For Ga2Tl2Te3Se (Pma2), the share of Te replaced by S was sought at which the formation energy equalled -0.3668 eV/atom to within 0.0100 eV/atom. The runs used PBEsol in Quantum ESPRESSO. The workflow allowed runs at 0, 33.3, 66.7, 83.3 and 100 % and at no other settings.

The first run, at 66.7 %, gave -0.4991 eV/atom. As the value fell short of the target and one run could not show the direction, a second run was made at 33.3 %. It returned -0.4290 eV/atom. The last two runs, joined by a straight line, pointed to about 4 %. At 0 %, the closest available setting, the result was -0.3689 eV/atom. This value was accepted as within the tolerance, which ended the search.